Sought: one of 10 crystals that contain arsenic with an effective electron mass of 0.250 mₑ, within 0.008 mₑ. Candidates are calculated one at a time with r2SCAN+D3(BJ)-ATM in the unnamed code. Geometries come from a prior relaxation with PBE. The table gives the band gap of every candidate from earlier calculations.

| candidate | structure | band gap (eV) |
|---|---|---|
| Ba3BAsO3 | P6_3/mmc | 1.84 |
| Cs9K3In2As6 | Pm | 0.73 |
| Sr3BAsO3 | P6_3/mmc | 2.40 |
| Ca3BAsO3 | P6_3/mmc | 2.75 |
| Al2SbAs | P-4m2 | 1.06 |
| Cs6InAs3 | P2_1/m | 0.90 |
| K6InAs3 | P2_1/m | 0.67 |
| Cs7K5In2As6 | Pm | 0.76 |
| Al2Ga3AsP4 | R3m | 1.65 |
| Cs3K9In2As6 | Pm | 0.54 |

Within crystals that contain arsenic, earlier results show band gap and effective electron mass mostly rising together, a larger band gap with a larger effective electron mass. This guides the search.

Starting with Ca3BAsO3 gives an effective electron mass of 0.289 mₑ. The value lies above the target, so Ba3BAsO3 is chosen for its smaller band gap, 1.84 eV. It yields 0.891 mₑ. Against the rule of thumb, Ba3BAsO3 moved the result away from the target. The band gap does not decide alone. Since the last value exceeds the target, a candidate with a smaller band gap is chosen. Cs3K9In2As6 (0.54 eV) gives 0.187 mₑ. The last two results, joined by a straight line, suggest a band gap of about 0.66 eV. The nearest candidate still available is K6InAs3 at 0.67 eV. It gives 0.181 mₑ. Contrary to the rule of thumb, the result for K6InAs3 moved away from the target, which shows that band gap is not all that counts. To bring the value up, I chose Cs6InAs3, with a larger band gap of 0.90 eV, and it gave 0.250 mₑ. That is close enough to the target, and this crystal is the one looked for.